# Finding the strain along a shortest lattice vector under uniaxial stress at which W2MoSeS5 (single layer) reaches a target band gap

Our aim is to find the strain along a shortest lattice vector under uniaxial stress at which W2MoSeS5 (single layer) has a band gap of 2.235 eV, within 0.006 eV. To this end we carry out a series of HSE06@PBE calculations in GPAW. The geometries entering these calculations come from a prior relaxation with PBEsol. The calculations, however, can be carried out only at -1, -0.5, 0, +0.5 and +1 %, so any answer has to come from among these settings.

Our first run is made at -1 % and returns 2.346 eV.

A value that is too high at an end of the range tells us which way to go, since settings exist on one side only. The next step is 0 %, and this run gives 2.290 eV.

The straight line through the two most recent runs crosses the target at about +0.98 %. Taking the closest available setting, +1 %, we find 2.233 eV.

The result therefore lies close enough to the target of 2.235 eV, and we stop after three runs.